We want the biaxial strain in the (11-20) plane at which HfMn2 (P6_3/mmc) has an in-plane stress of -5.40 GPa. A deviation of up to 0.50 GPa is acceptable. The calculations use LDA in VASP. The allowed settings are -2, -1, +1 and +2 %, and no others.

Step 1: run at +1 %. The value is 2.35 GPa. We have a value that is too high. It is known that more stretching needs more tensile stress. That points the search toward -2 %. With -2 % we obtain -5.10 GPa. That is close enough to -5.40 GPa. No further run is needed.